We look for the pressure that brings the minimum direct gap of LiICl2 (R-3m) to 2.11 eV (tolerance 0.01 eV), using r2SCAN+D3(BJ) in VASP. All structures were relaxed with PBE+D3(BJ) before these calculations. Runs are possible only at 0, 1.5, 3 and 4.5 GPa.

At 0 GPa, the first result is 2.23 eV. The opening run takes an extreme setting. Its value comes out too high, so only the settings on one side stay in play. Next is 1.5 GPa, which gives 2.11 eV. The result is close enough to the target of 2.11 eV. The search stops here.